This record covers a search among 10 crystals that contain iodine for a maximum zone-centre phonon frequency without LO shift of 246 cm⁻¹ within 6 cm⁻¹. The maximum zone-centre phonon frequency without LO shift of each candidate was calculated individually, using rev-vdW-DF2 in VASP.

Previously calculated mean nearest-neighbour distances of the candidates are listed below.

| candidate | structure | mean nearest-neighbour distance (Å) |
|---|---|---|
| PbI2 | P6_3mc | 3.2499 |
| Ag2PbAsI | P3m1 | 2.7548 |
| MgPbI4 | R-3m | 2.9785 |
| PI3 | P6_3 | 2.5090 |
| Ge3I4Br2 | P-3m1 | 2.9575 |
| NiI2 | R-3m | 2.7213 |
| Ag2PbBiI | P3m1 | 2.9465 |
| SiI4 | P-43m | 2.4601 |
| AsI3 | P6_3 | 2.6449 |
| SnI4 | P-43m | 2.7146 |

For crystals that contain iodine, earlier results indicated that the maximum zone-centre phonon frequency without LO shift was mostly lower where the mean nearest-neighbour distance was larger. The search made use of this.

Ag2PbAsI was calculated first. Its maximum zone-centre phonon frequency without LO shift came out at 186 cm⁻¹. With the result too low, the search moved to a smaller mean nearest-neighbour distance: AsI3 (2.6449 Å), which gave 193 cm⁻¹. Too low. The next candidate, SiI4, had a smaller mean nearest-neighbour distance (2.4601 Å) and gave 368 cm⁻¹. A straight-line estimate through the two latest results pointed to a mean nearest-neighbour distance near 2.5889 Å. Among the candidates left, PI3 (2.5090 Å) was closest. Its result was 282 cm⁻¹. The search ended without a match. Based on the results so far and the rule that guided the search, the wanted crystal was expected to have a mean nearest-neighbour distance between 2.5090 Å and 2.6449 Å, but none of the untried candidates fell in that range. The closest result was that of PI3, at 282 cm⁻¹.